Candidates among crystals that contain molybdenum for a required formation energy

Among 15 crystals that contain molybdenum, the one with a formation energy of -0.413 eV/atom, within 0.040 eV/atom, was sought. The formation energy was calculated for one candidate at a time with PET-OMAD-S in UPET 0.3.1. Earlier calculations have provided the mean nearest-neighbour distance for each candidate. These values are given below.

| candidate | structure | mean nearest-neighbour distance (Å) |
|---|---|---|
| W4MoN5 | P-6m2 | 2.17 |
| Zr3MoN4 | P-6m2 | 2.21 |
| Hf5TiMo2N4 | C2 | 2.12 |
| ReW6Mo | P2/m | 2.71 |
| Al12Mo | Im-3 | 2.71 |
| VMoSi4 | C2/m | 2.55 |
| Ta2WMo2 | Fmmm | 2.72 |
| Ti2Al5Mo | P4/mmm | 2.72 |
| TaMoN | P3m1 | 2.12 |
| MoP | Pnma | 2.44 |
| Ta5W4Mo | P4/mmm | 2.77 |
| GaMo6Sb | Pm-3 | 2.53 |
| TiTa2MoC2 | P3m1 | 2.14 |
| MoSiGe | Pmc2_1 | 2.52 |
| MoP2 | C2/m | 2.38 |

Among crystals that contain molybdenum, a larger mean nearest-neighbour distance has been found in earlier results to go mostly with a higher formation energy, and the choice of candidates was guided accordingly.

The first candidate is MoP2, whose formation energy was calculated as -0.638 eV/atom. As the value fell short of the target, MoSiGe, whose mean nearest-neighbour distance is larger at 2.52 Å, was calculated next and gave -0.392 eV/atom. The result matches the target of -0.413 eV/atom, and the search among the crystals was ended.